This search looked for the pressure at which MoS2 (R3m) had a density of 5.099 g/cm³, within 0.008 g/cm³. All runs used MACE-MPA-0+D3(BJ) in MACE. The available settings were 0, 0.5, 1 and 2 GPa, and no runs were made at other values.

At 0 GPa, the first calculation gave 5.060 g/cm³.

Because pressure raises the density, a value that was too low pointed towards 0.5 GPa. The run at 0.5 GPa gave 5.103 g/cm³.

The value fell within the tolerance around the target of 5.099 g/cm³, which ended the search.

An interpolation between the runs gave about 0.453 GPa as the setting for exactly 5.099 g/cm³.